For Os (hcp), the share of Os replaced by Co giving a density of 21.11 g/cm³ within 0.70 g/cm³ is searched for, using PBEsol as implemented in GPAW 26.7.0. The settings considered here are restricted to 0, 16.7, 66.7, 83.3 and 100 %.

At 0 %, a value of 22.82 g/cm³ is obtained. Since the result at the outermost setting already exceeded the target, only settings on one side were left. The calculation was then repeated with 16.7 %, which gave 21.03 g/cm³. This lies within the tolerance, and the search was concluded after two runs. Exactly 21.11 g/cm³ is estimated, by interpolation between the runs, to lie at about 16.0 %.